### The maximum zone-centre phonon frequency without LO shift of crystals that contain barium: locating a match

We look for a crystal with a maximum zone-centre phonon frequency without LO shift of 132.36 cm⁻¹ within 30.00 cm⁻¹ among 10 crystals that contain barium. Each candidate gets its own PBEsol calculation in VASP.

From earlier calculations we already know the bulk modulus of every candidate. The table collects these values.

| candidate | bulk modulus (GPa) |
|---|---|
| BaIF (P4/nmm) | 33.8 |
| BaZr2PbO6 (Pmm2) | 144.6 |
| BaZr2PbO6 (P4/mmm) | 166.3 |
| BaNaHfNbO6 (F-43m) | 182.0 |
| Ba3SnO (Pm-3m) | 41.6 |
| BaMgGa (P4/nmm) | 26.7 |
| BaTa2O6 (Pbam) | 132.9 |
| BaZrAl2O6 (P4/mmm) | 201.0 |
| Ba2SbCl (R-3m) | 22.6 |
| BaLiBi (P-6m2) | 28.7 |

For crystals that contain barium, earlier results link a higher bulk modulus mostly to a higher maximum zone-centre phonon frequency without LO shift. We pick candidates with this in mind.

1. We start with BaZr2PbO6 (P4/mmm), which gives 739.57 cm⁻¹.
2. Since the value is too high, we choose Ba2SbCl, with a lower bulk modulus of 22.6 GPa, and obtain 122.01 cm⁻¹.

That matches the target 132.36 cm⁻¹ within the tolerance, and the search stops at this crystal after two runs.